A step-by-step screen of crystals that contain oxygen for a wanted transverse speed of sound

Our question is which of 12 crystals that contain oxygen has a transverse speed of sound of 3.0 km/s, allowing a tolerance of 0.1 km/s. We calculate the transverse speed of sound with LDA in the unnamed code, one candidate after another.

We can draw on earlier calculations here, since they give the volume per atom of every candidate. The table that follows summarizes them.

| candidate | volume per atom (Å³) |
|---|---|
| Zn6SnO8 (Fm-3m) | 10.2 |
| LiCoO2 (R-3m) | 7.6 |
| BaFeO3 (cubic perovskite) | 11.4 |
| CrAuO2 (C2/m) | 11.1 |
| LuTaO4 (Pc) | 11.6 |
| V4N3O (Pm-3m) | 8.3 |
| HfPbO3 (cubic perovskite) | 13.6 |
| LaScNb2O8 (C2) | 11.8 |
| ScGaIn2O6 (R3) | 11.3 |
| ScAlO3 (P6_3/mmc) | 10.0 |
| ZnCdO2 (P3m1) | 13.3 |
| CaZnO2 (P3m1) | 13.8 |

We can let earlier results guide the search. Among crystals that contain oxygen, those with a larger volume per atom have mostly shown a lower transverse speed of sound. For V4N3O, the first candidate, the result is 4.5 km/s. To bring the value down toward the target, we pick a crystal with a larger volume per atom, namely CrAuO2 with 11.1 Å³. It yields 2.3 km/s. From a linear estimate based on the last two results, the target lies at a volume per atom of about 10.2 Å³. Among those left, Zn6SnO8 is nearest (10.2 Å³) and gives 3.1 km/s. This crystal therefore meets the target of 3.0 km/s within the tolerance, and the search stops after three runs.